Which strain along [0001] under uniaxial stress gives Ge3Sn (R3m) a density of 5.39 g/cm³, within 0.01 g/cm³? Runs with PBEsol in GPAW 26.7.0 settle this. Restrict the search to -2, -1, 0, +1 and +2 %, since these are the only settings at which runs can be carried out.

The first run, at 0 %, gives 5.42 g/cm³. At present the value is too high. It is known that stretching a crystal usually lowers its density, so the search moves to +2 %. This gives 5.36 g/cm³.

A straight line through the two latest results meets the target near +1.0 %, so the next run is at +1 %: 5.39 g/cm³. That is close enough to the target, so we stop here.

Below is a summary of every run, listed in the order in which it was done.

| strain (%) | density (g/cm³) |
|---|---|
| 0 | 5.42 |
| 2 | 5.36 |
| 1 | 5.39 |